The aim here is to find, among 11 crystals that contain strontium, one with a refractive index of 1.781 to within 0.030. Each candidate is calculated in turn using PBE in VASP. Each candidate's minimum direct gap has been calculated before, and the values are gathered here.

```
candidate	minimum direct gap (eV)
SrMgBr4 (R-3m)	3.1
SrTi2SnO6 (P4/mmm)	1.7
SrTiO3 (I4/mcm)	1.9
BaSrHfTiO6 (Pmmm)	2.4
SrNbAsO6 (P312)	2.3
Sr2BrN (R-3m)	2.0
NaSr2LaTi4O12 (P-42m)	1.8
BaSrHfTiO6 (F-43m)	2.4
SrMgI4 (R-3m)	2.2
SrH2 (fluorite)	2.9
SrBe3O4 (P-62c)	4.1
```

Earlier work on crystals that contain strontium suggests a helpful rule for them: where the minimum direct gap is larger, the refractive index is mostly lower. This guides the choice.

Starting with SrMgI4, the calculation gives 2.120. With the result above the target, we try SrH2, whose minimum direct gap of 2.9 eV is larger. Its result is 1.899. A linear estimate through the two most recent results gives a minimum direct gap of about 3.3 eV. Of the candidates still available, SrMgBr4 lies nearest at 3.1 eV, and its result is 1.912. Against the rule of thumb, the result for SrMgBr4 moved away from the target, so the minimum direct gap is clearly not all that counts. The search continues. Since the result is above the target, the next candidate should have a larger minimum direct gap. We pick SrBe3O4 (4.1 eV), which gives 1.772. This is the crystal we were looking for, so the search stops here.